At which number of layers does the minimum direct gap of CuI (P4/nmm) come to 2.060 eV, within 0.030 eV? I answered this with calculations using PBEsol+D3(BJ) in Quantum ESPRESSO. The structures used here are those obtained from an earlier relaxation with r2SCAN+D3(BJ). Only 1, 2, 3 and 5 layers can be used as settings.

A first run at 5 layers results in 1.544 eV. The value from the first run, taken at an end of the range, was too low. The settings left to try all lie on the same side of it. Of these, 2 layers is next, with a result of 1.775 eV. The last step went in the right direction but not far enough, so I continued to 1 layer. It gives 2.080 eV. This falls within the tolerance, which ends the search after three runs.